**Finding the biaxial strain in the (001) plane that gives Cu (fcc) the wanted mean nearest-neighbour distance**

This page tracks a search: what biaxial strain in the (001) plane brings the mean nearest-neighbour distance of Cu (fcc) to 2.443 Å, to within 0.003 Å? The calculations use LDA in SIESTA 5.4.2. We pick the answer from -2.25, -1.5, -0.75 and 0 %, because those are the only settings we can run.

Starting at 0 %, we obtain 2.478 Å.

So far the result is too high. We know that stretching a crystal usually moves its atoms apart, so the next run uses -1.5 % and gives 2.441 Å. That hits the target. The search ends at -1.5 % with 2.441 Å, after two runs.